Finding the share of In replaced by Al that gives In2O3 (Pbcn) a wanted volume per atom

At which share of In replaced by Al does the volume per atom of In2O3 (Pbcn) reach 13.0 Å³, within 0.2 Å³? We answer this with PBE calculations in VASP. Only the settings 0, 37.5, 62.5, 75 and 100 % are available for runs.

We start at 75 % and get 9.5 Å³. That is too low, and one run does not show which way to go, so we try 100 %. It gives 8.6 Å³. The result moved away from the target. The next run is on the other side, at 62.5 %, and gives 9.8 Å³. Closer, but not there yet, so the next run goes on to 0 %: 12.9 Å³. This meets the target within the tolerance, and the search ends.